Searching over the biaxial strain in the (010) plane for a target strain normal to the plane in LaLuTaNbO8 (P2)

Using VASP with PBEsol, we search for the biaxial strain in the (010) plane at which the strain normal to the plane of LaLuTaNbO8 (P2) equals 1.2 % within 0.2 %. Calculations can only be run at the following settings: -2, -1, +1 and +2 %.

A first run at +2 % yields −2.1 %. The current value is too low, and a crystal that is stretched in a plane usually gets thinner across it. This points towards −1 %, where the result is 1.1 %. As this falls within the tolerance, we stop the search, having made two runs in total.